Question: which of 11 crystals of space group I4/mmm has a density of 8.7 g/cm³, within 0.5 g/cm³? We calculate the density with r2SCAN+SOC in the unnamed code, one candidate at a time.

For each candidate we already have the mean atomic mass:

| candidate | mean atomic mass (u) |
|---|---|
| Ga2BC2 | 34.86 |
| Pt3Mo | 170.30 |
| YRu2P2 | 70.60 |
| VMo2 | 80.95 |
| Y2InPb5 | 166.08 |
| WSi2 | 80.00 |
| Cu3Si | 54.68 |
| PdPt3 | 172.91 |
| LiHf2 | 121.31 |
| Cu3Ge | 65.82 |
| YCu2Si2 | 54.43 |

For crystals of space group I4/mmm, earlier results point one way: a higher mean atomic mass mostly comes with a higher density. The choice of candidate follows this.

1. We start with YCu2Si2, which gives 5.8 g/cm³.
2. The value falls short. A higher mean atomic mass should help, so VMo2, at 80.95 u. It gives 9.1 g/cm³.

This crystal meets the condition, and the search ends here.